Crystals of four elements screened for minimum direct gap

The question is which of 17 crystals of four elements has a minimum direct gap of 3.397 eV, within 0.200 eV. I calculated the minimum direct gap for one candidate at a time, with HSE06@PBE in GPAW 26.7.0. The geometries come from an earlier relaxation with PBEsol. That is not the method behind the values here. The mean atomic mass is already known for each candidate. Here it is:

<table>
<tr><th>candidate</th><th>mean atomic mass (u)</th></tr>
<tr><td>Al4GaInN6 (P3m1)</td><td>31</td></tr>
<tr><td>ZnAl2SiN4 (Pm)</td><td>25</td></tr>
<tr><td>Ag6SbPS6 (R3)</td><td>71</td></tr>
<tr><td>PbSbAsO6 (P-31c)</td><td>56</td></tr>
<tr><td>CaMgAsI (Pmm2)</td><td>67</td></tr>
<tr><td>Al2GaAsP2 (Cm)</td><td>43</td></tr>
<tr><td>Cd3TeSeS (Cm)</td><td>96</td></tr>
<tr><td>HfSiGeO6 (P2)</td><td>42</td></tr>
<tr><td>MgHgW2O8 (P2)</td><td>60</td></tr>
<tr><td>Mg2HfSiO6 (Cc)</td><td>35</td></tr>
<tr><td>LaIn2SbO6 (P-3m1)</td><td>59</td></tr>
<tr><td>CaHgAsI (Pmm2)</td><td>111</td></tr>
<tr><td>CsKHCl (P4mm)</td><td>52</td></tr>
<tr><td>Sr2YTaO6 (I4/m)</td><td>54</td></tr>
<tr><td>KAgH2O2 (Pma2)</td><td>30</td></tr>
<tr><td>AlGa5As3P3 (Pmm2)</td><td>58</td></tr>
<tr><td>TaPb2AsO6 (Amm2)</td><td>77</td></tr>
</table>

The choice was guided by earlier results for crystals of four elements. In those, a higher mean atomic mass mostly came with a smaller minimum direct gap. The search began with CsKHCl. That gives 4.302 eV. The value is too high. Next came CaMgAsI, with a higher mean atomic mass of 67 u. That gives 2.109 eV. The last two results, on a straight line, reach the target at a mean atomic mass near 58 u. Among the candidates left, AlGa5As3P3 is nearest with 58 u. It comes out at 2.084 eV. With AlGa5As3P3, the rule of thumb failed. Other factors besides mean atomic mass matter here. Being too low, the result pointed to a crystal with a lower mean atomic mass. That was Sr2YTaO6, at 54 u, with a result of 5.818 eV. The result is above the target. I moved to a crystal with a higher mean atomic mass, PbSbAsO6 with 56 u. It comes out at 3.585 eV. That settles it, after five runs in total.